Locating the pressure at which CuBiSeO (P4/nmm) reaches the wanted mean nearest-neighbour distance

At which pressure does the mean nearest-neighbour distance of CuBiSeO (P4/nmm) come to 2.379 Å, within 0.002 Å? We answer this with PBEsol runs in VASP 6.6.1. We can run the calculations only at 0, 2.5, 5, 7.5 and 10 GPa.

We begin with 0 GPa, which yields 2.404 Å.

We know that pressure usually brings the atoms closer together. With the value too high, the next setting is 2.5 GPa, and it returns 2.391 Å.

From the last two runs a straight line gives roughly 4.8 GPa. We take 5 GPa as the nearest setting. Result: 2.380 Å.

The value is close enough to 2.379 Å, so the search closes after three runs.